The question is which biaxial strain in the (0001) plane brings the density of GaCuO2 (P6_3/mmc) to 6.002 g/cm³, within 0.007 g/cm³. Each run uses PBE in VASP. Only the settings -1.5, -1, -0.5 and 0 % are available for runs.

A first calculation at -0.5 % yields 6.049 g/cm³. It is known that stretching a crystal usually lowers its density. With the current value too high, the next setting is 0 %, giving 6.001 g/cm³. This is within tolerance of the target, 6.002 g/cm³, and the search ends after two runs. By interpolation, about -0.010 % would give exactly 6.002 g/cm³.